**The mean nearest-neighbour distance of Ti2SiGe (P2/m) and the biaxial strain in the (001) plane needed to hit the target**

To see where the mean nearest-neighbour distance of Ti2SiGe (P2/m) comes to 2.616 Å within 0.002 Å, I varied the biaxial strain in the (001) plane and calculated each case with PET-OMAD-S in UPET 0.3.1. I can't choose the setting freely. The runs can be done at -1.5, 0, +1.5 and +3 % and at no other values.

I started at 0 % and got 2.603 Å. The last result was too low, and since stretching a crystal usually moves its atoms apart, +3 % was the sensible next setting. That run gave 2.623 Å. A straight line through the last two runs reaches the target at about +1.9 %. The nearest setting I could use was +1.5 %, and it gave 2.615 Å. This is close enough to 2.616 Å, and the search ended with that run.

Here is the full list of runs, in the order I ran them.

| strain (%) | mean nearest-neighbour distance (Å) |
|---|---|
| 0 | 2.603 |
| 3 | 2.623 |
| 1.5 | 2.615 |